# A crystal with a set band gap, sought among crystals of four elements

A search is made among 13 crystals of four elements for a band gap of 1.35 eV, within 0.20 eV. One candidate at a time is calculated, with HSE06@PBE in GPAW 26.7.0. Relaxation of the structures was done earlier, with r2SCAN, a different method.

Known in advance for all candidates is the mean atomic mass, given in the following table.

```
candidate          mean atomic mass (u)
Si6GeSnO16 (C2/m)                 25.66
AlIn3BP5 (Cm)                     53.71
KHf2BiO6 (P4/mmm)                 70.11
AlGa2AsP2 (P3m1)                  50.55
CaZrAl2O6 (R32)                   28.13
Li2ZrWO6 (R3)                     38.49
NaLiNb2O6 (R3)                    31.17
HfCd4SiO8 (P2/m)                  56.01
K2AgSbF6 (Fm-3m)                  42.18
Sr2CaMoO6 (Fm-3m)                 40.73
Al2InSbAs2 (Imm2)                 73.40
Ba2TlPCl2 (P-6m2)                 96.82
NaLuSeS (I4_1md)                  77.25
```

Among crystals of four elements, a higher mean atomic mass has mostly gone with a smaller band gap in earlier results. The choice is guided by this.

The search starts with NaLuSeS, for which a band gap of 2.91 eV is obtained. To bring the result down, Ba2TlPCl2 is calculated next, with a higher mean atomic mass of 96.82 u. It gives 1.28 eV. This crystal meets the target. The search was completed in two runs.